Which of 10 crystals of space group R32 has a formation energy of -1.9185 eV/atom, within 0.1000 eV/atom? We calculate the formation energy one candidate at a time with r2SCAN in GPAW. Already known for all candidates is the mean atomic mass, shown below.

| candidate | mean atomic mass (u) |
|---|---|
| Mo3AsP2 | 71 |
| Ti2TaN3 | 53 |
| SrAl2B2S7 | 32 |
| SrHfAl2O6 | 42 |
| IrRu5 | 116 |
| Hf3Mo3Sn2 | 133 |
| BaZrAl2O6 | 38 |
| RbZn2BBr2O3 | 48 |
| HgPbO3 | 91 |
| BaSc2B2O7 | 30 |

Earlier results for crystals of space group R32 show that a higher mean atomic mass mostly goes with a higher formation energy, which guides the choice.

The first candidate, Mo3AsP2, gives -0.5539 eV/atom. This is too high, so a crystal with a lower mean atomic mass follows: BaSc2B2O7 (30 u), giving -3.1632 eV/atom. Joining the last two results by a straight line gives a mean atomic mass of about 50 u for the target. RbZn2BBr2O3, with 48 u, is nearest and gives -1.9664 eV/atom. This crystal is the one sought, and the search ends.